Which of 13 crystals of space group Cm that contain phosphorus has a transverse speed of sound of 3.886 km/s, within 0.080 km/s? We calculate the transverse speed of sound with MACE-MPA-0+D3(BJ) in MACE 0.3.16, one candidate at a time. For each candidate we already have the volume per atom from previous calculations:

```
candidate       volume per atom (Å³)
Al3In3SbAs2P3                   25.1
AlIn5P2N4                       17.2
Al4Ga4PN7                       12.0
Al8AsP7                         20.4
Zn3In3AsP2Te3                   27.5
Al3In3Sb2As2P2                  26.1
Zn3In3As2PTe3                   28.0
Ga2In4Sb3P3                     27.8
Al3Ga2InAs5P                    23.2
In6SbAs4P                       29.0
In6SbAs2P3                      28.0
TaNb2P3                         15.1
Ga6AsP5                         20.6
```

In earlier results for crystals of space group Cm that contain phosphorus, the volume per atom and the transverse speed of sound mostly move in opposite directions, so a larger volume per atom points to a lower transverse speed of sound. This guides the choice. We begin with Ga6AsP5. Its transverse speed of sound comes out as 3.083 km/s. The value lies below the target. We therefore choose a crystal with a smaller volume per atom, namely TaNb2P3 (15.1 Å³), which gives 3.930 km/s. The search ends here, as this crystal matches what we were looking for.